The target was a band gap of 1.831 eV, within 0.100 eV, and the candidates were 12 crystals of space group Pm. I calculated them one at a time with r2SCAN in the unnamed code.

Each candidate's mean atomic mass was known in advance and is given here.

```
candidate      mean atomic mass (u)
Al10Ni3PtRh                    49.6
Si7SnC8                        25.7
HfSi7C8                        29.4
LaScBr4Cl2                     71.8
Ge5SnN8                        42.4
Si4Ge3Pb4C5                    76.2
Al3SbAs2                       58.8
Cd3Ni2AgPtSn3                 111.4
Si4GeSnN8                      29.7
Sr2SeSO6                       38.2
CoNiCuGe2                      65.3
Ti3WSi3Ge                      60.5
```

I relied on a trend seen in earlier results for crystals of space group Pm: a higher mean atomic mass mostly came with a smaller band gap. The search began with Al10Ni3PtRh, for which I got 0.000 eV. The result fell short, so the next pick was Si7SnC8, which has a lower mean atomic mass (25.7 u). That gave 1.845 eV. That was it: Si7SnC8 came out at 1.845 eV, meeting the target of 1.831 eV. The search took two runs.